Finding the biaxial strain in the (11-20) plane at which In3BiO6 (R3) reaches a target effective electron mass

Calculations with PBE in VASP 6.6.1 are used to find the biaxial strain in the (11-20) plane at which the effective electron mass of In3BiO6 (R3) equals 0.942 mₑ to within 0.007 mₑ. Only the settings -1.2, 0, +1.2 and +2.4 % were available for the runs.

The first run, at 0 %, gives 0.893 mₑ. This is too low, and a single run does not show which way to go, so a second run is made at -1.2 %. It gives 0.850 mₑ. Drawing a straight line through the last two results puts the target at about +1.4 %, so the next run is at +1.2 %, the nearest setting available. It gives 0.939 mₑ. With this value inside the tolerance, the search is complete after three runs.